Of 17 crystals of three elements, which reaches a maximum zone-centre phonon frequency without LO shift of 915.0 cm⁻¹, within 40.0 cm⁻¹? Calculations with PBEsol in Quantum ESPRESSO answer this, one candidate at a time.

For each candidate, the mean nearest-neighbour distance from earlier calculations is:

<table>
<tr><th>candidate</th><th>structure</th><th>mean nearest-neighbour distance (Å)</th></tr>
<tr><td>MgWO4</td><td>P2/c</td><td>1.8724</td></tr>
<tr><td>CaZn2O3</td><td>P3m1</td><td>1.9963</td></tr>
<tr><td>KZnF3</td><td>cubic perovskite</td><td>2.1913</td></tr>
<tr><td>CsRbI2</td><td>P-3m1</td><td>3.7032</td></tr>
<tr><td>Na3BS3</td><td>C2/c</td><td>2.2445</td></tr>
<tr><td>KCu4S3</td><td>P4/mmm</td><td>2.4203</td></tr>
<tr><td>CdCO3</td><td>R-3c</td><td>1.4926</td></tr>
<tr><td>B4AsN3</td><td>P-43m</td><td>1.6876</td></tr>
<tr><td>Pb6SeS5</td><td>P-3m1</td><td>2.9611</td></tr>
<tr><td>VOsSb</td><td>half-Heusler</td><td>2.6051</td></tr>
<tr><td>KInS2</td><td>R-3m</td><td>2.7722</td></tr>
<tr><td>KNbO3</td><td>P4mm</td><td>2.0958</td></tr>
<tr><td>TaPtRu2</td><td>Heusler</td><td>2.6838</td></tr>
<tr><td>Ge2SnPb</td><td>P-4m2</td><td>2.6815</td></tr>
<tr><td>NaMgAs</td><td>P4/nmm</td><td>2.7785</td></tr>
<tr><td>LiTaO3</td><td>cubic perovskite</td><td>2.1281</td></tr>
<tr><td>NaLi2As</td><td>Heusler</td><td>2.7627</td></tr>
</table>

Within crystals of three elements, earlier results show mean nearest-neighbour distance and maximum zone-centre phonon frequency without LO shift mostly moving in opposite directions, a larger mean nearest-neighbour distance with a lower maximum zone-centre phonon frequency without LO shift. This guides the search.

First candidate: CaZn2O3. Its maximum zone-centre phonon frequency without LO shift comes out as 585.5 cm⁻¹. The value falls short of the target, so the next candidate has a smaller mean nearest-neighbour distance. CdCO3, at 1.4926 Å, gives 1388.7 cm⁻¹. Following a linear estimate, the target should lie at a mean nearest-neighbour distance of about 1.7897 Å. No remaining crystal is closer to this than MgWO4, at 1.8724 Å. Its result is 904.3 cm⁻¹. This meets the target within the tolerance, so the search ends here with this crystal.